### Tuning the band gap of BeSe (zinc blende) by pressure

The aim is to find the pressure at which BeSe (zinc blende) has a band gap of 3.80 eV to within 0.03 eV. Each run is a PBE calculation in GPAW 26.7.0. The geometries come from a prior relaxation with PBEsol. Runs are restricted to 0, 4, 8 and 12 GPa, with no intermediate settings possible.

Starting from 8 GPa gives 3.32 eV. The value is too low, but a single point gives no direction. At 0 GPa the result is 3.80 eV. With the result this close to 3.80 eV, within the tolerance, no further runs are needed. The search took two runs.